This entry determines the pressure at which the maximum zone-centre phonon frequency without LO shift of GaSb (zinc blende) reaches 232 cm⁻¹, within 1 cm⁻¹, using PBEsol calculations in VASP. The data cover the settings 0, 1, 2, 3 and 4 GPa and no others.

Starting at 3 GPa yields 237 cm⁻¹. Too high, and with only one point the trend is unknown. A run at 2 GPa gives 232 cm⁻¹. With that, the result lies within the tolerance, and the search stops after two runs.